The task is to find the biaxial strain in the (001) plane at which Ti4C3N (Pm-3m) has an in-plane stress of 9.98 GPa. A deviation of 1.00 GPa is allowed. Each run is a calculation with PBEsol, done in VASP 6.6.1. Calculations are available only at -1.6, -0.8, +0.8 and +1.6 %.

We start at -1.6 %. The result is -11.31 GPa. The value so far is too low. We know that more stretching needs more tensile stress. So the next setting is -0.8 %, on the side this points to. It gives -5.40 GPa. By a linear estimate, the target is reached at about +1.28 %. We take +1.6 %, the nearest setting. The run gives 9.41 GPa. The target of 9.98 GPa is reached within the tolerance. The search ends after three runs.